The biaxial strain in the (001) plane is sought at which the density of SrCaHf2O6 (I-42m) comes to 7.98 g/cm³, to within 0.02 g/cm³. Runs use LDA with the unnamed plane-wave code. The answer is limited to the computed settings, which are -3.6, -2.4, -1.2 and 0 %.

First run: 0 %, giving 7.57 g/cm³. The value so far is too low. Since stretching a crystal usually lowers its density, the next run uses −2.4 %, which gives 7.85 g/cm³. By linear estimate from the last two runs, the target lies near −3.5 %. The run at −3.6 %, the closest setting available, gives 7.99 g/cm³. This satisfies the tolerance. No more settings are tried.

Below is a list of all runs, in the order in which they were made.

```json
[
  {"strain (%)": 0, "density (g/cm³)": 7.57},
  {"strain (%)": -2.4, "density (g/cm³)": 7.85},
  {"strain (%)": -3.6, "density (g/cm³)": 7.99}
]
```